Pressure as a control on the lattice parameter c of Cu2ZnSnS4 (I-4)

For Cu2ZnSnS4 (I-4), we search for the pressure that yields a lattice parameter c of 10.68 Å within 0.03 Å, running HSE06 calculations in VASP 6.6.1. We restrict the runs to 0, 4, 8 and 16 GPa, and no intermediate settings are computed.

Starting at 0 GPa, we find 10.87 Å. The search now has a value that is too high. Because pressure usually shortens the lattice parameters, it turns to 4 GPa, and this run produces 10.70 Å. At 4 GPa the calculation yields 10.70 Å, close enough to 10.68 Å, so two runs suffice.